# Which of the crystals that contain gallium has the wanted effective electron mass

I looked for a crystal among 11 crystals that contain gallium with an effective electron mass of 0.182 mₑ within 0.010 mₑ, calculating one candidate at a time with SCAN in VASP. For each candidate, the minimum direct gap is known from previous calculations:

```
candidate           minimum direct gap (eV)
GaBN2 (R3m)                           3.709
Ga2AsP (Pmn2_1)                       1.143
GaN (wurtzite)                        2.227
AlGaInAs3 (P3m1)                      0.396
Y3Al3Ga2N8 (Pm)                       2.296
Al2GaInO6 (P-3m1)                     3.515
GaP (zinc blende)                     2.177
AlGaIn2N4 (I-4)                       1.327
GaAs (zinc blende)                    0.670
AlGaInP3 (P3m1)                       1.454
GaN (zinc blende)                     2.033
```

Earlier results for crystals that contain gallium point to a rule that holds for most of them: a larger minimum direct gap goes with a larger effective electron mass. The candidates were picked on that basis.

1. For Y3Al3Ga2N8, the first candidate, the result is 0.264 mₑ.
2. The result is above the target, so I took AlGaInP3, with a smaller minimum direct gap of 1.454 eV. It gives 0.138 mₑ.
3. A straight line through the last two results puts the target at a minimum direct gap of about 1.748 eV. Of those left, GaN (zinc blende) comes nearest (2.033 eV), and it gives 0.164 mₑ.
4. A linear estimate through the last two results puts the minimum direct gap at about 2.434 eV. The nearest remaining crystal, GaN (wurtzite) at 2.227 eV, gives 0.176 mₑ.

That meets the target of 0.182 mₑ, and the search stops after four runs.